**Pressure and the maximum atomic spin moment of Mn3Al6NiCu2 (P2/m)**

For Mn3Al6NiCu2 (P2/m), the pressure is sought that gives a maximum atomic spin moment of 2.061 μB to within 0.007 μB. Each setting is evaluated with PBEsol in SIESTA. Structural relaxation preceded the calculations and was carried out with PBE. Runs can be carried out at 0, 1.5, 3, 4.5 and 6 GPa, and at no other settings.

A first calculation is made at 0 GPa and gives 2.131 μB. Because the opening run at the extreme end of the range already produced a value above the target, the search could move in one direction only. At 3 GPa the result was 2.062 μB. The result is close enough to the target value of 2.061 μB, so the search ends after two runs.